# Matching a maximum zone-centre phonon frequency without LO shift specification within crystals that contain cobalt

Target: a maximum zone-centre phonon frequency without LO shift of 300.6 cm⁻¹, within 10.0 cm⁻¹, among 17 crystals that contain cobalt. Each candidate is calculated in turn with PBEsol in the unnamed code. From earlier calculations, the mean nearest-neighbour distance of each candidate is:

```
candidate,structure,mean nearest-neighbour distance (Å)
Al2Co,CdI2 type,2.427
LiScCo4Se8,F-43m,2.389
ZrCo3B2,P6/mmm,2.167
Fe2CoPb,F-43m,2.600
TaAlCoRu,P4mm,2.587
Al5Co,P2/m,2.593
MnCoF4,Cmmm,2.035
LiAlCo4Se8,F-43m,2.365
CoPt,P4/mmm,2.625
Co2NiRuSi8,Pmmm,2.314
Co3Ni2Si10,C2/m,2.285
AlCoCuRu,P4mm,2.475
Fe4Co3Pt,Im-3m,2.481
FeCoPt2,P4/mmm,2.644
MnCo5Pd2,I4/mmm,2.550
TiAl2Co,P4/mmm,2.535
Co3Pt,Cu3Au type,2.552
```

For crystals that contain cobalt, earlier results link a larger mean nearest-neighbour distance to a lower maximum zone-centre phonon frequency without LO shift in most cases. The choice of candidates follows that trend.

Co3Pt was calculated first and gives 222.3 cm⁻¹. The value is below target. A smaller mean nearest-neighbour distance should help, so Al2Co (mean nearest-neighbour distance 2.427 Å) was run next and gives 348.8 cm⁻¹. Drawing a straight line through the last two points places the target near a mean nearest-neighbour distance of 2.475 Å. AlCoCuRu (2.475 Å) is nearest among those left and gives 322.4 cm⁻¹. On a linear estimate, the target corresponds to a mean nearest-neighbour distance of about 2.515 Å. Running TiAl2Co, the closest remaining candidate at 2.535 Å, gives 361.7 cm⁻¹. The result for TiAl2Co moved away from the target, against the rule of thumb, so mean nearest-neighbour distance is not all that counts. The search continues. With the result too high, the search moves to MnCo5Pd2, whose mean nearest-neighbour distance is 2.550 Å, a larger value. It yields 294.3 cm⁻¹. Target of 300.6 cm⁻¹ met. This crystal is the one the search was after.